The task: find one of 10 crystals of space group P3m1 whose effective electron mass is 0.59 mₑ, within 0.04 mₑ. We calculate candidates one by one with PBE in CP2K. We take the structures as relaxed with r2SCAN.

Earlier calculations give the minimum direct gap of each candidate. The table lists them.

| candidate | minimum direct gap (eV) |
|---|---|
| Si2GePbO8 | 1.3 |
| Ge2SnTe2Se | 0.6 |
| GaInBN3 | 1.0 |
| Al2AsP | 1.9 |
| Zn4SiGeO8 | 1.9 |
| HfSi5C6 | 1.3 |
| ZrHfTiO6 | 2.1 |
| GaB2PN2 | 0.8 |
| La2Y2Al2O9 | 2.1 |
| Si2GeSnO8 | 3.0 |

Earlier data on crystals of space group P3m1 show a trend. Those with a larger minimum direct gap mostly also have a larger effective electron mass. We let this trend guide the search. Candidate one is Ge2SnTe2Se. The calculation gives 0.29 mₑ. Too low. GaInBN3 has a larger minimum direct gap, 1.0 eV. Its result is 0.17 mₑ. Here the guide does not hold. GaInBN3 moves away from the target, so the minimum direct gap is not the whole story. We go on. We need a higher value, so we move to a larger minimum direct gap. Si2GePbO8 has 1.3 eV and gives 0.63 mₑ. This is within the tolerance of the target, and the search stops after three runs.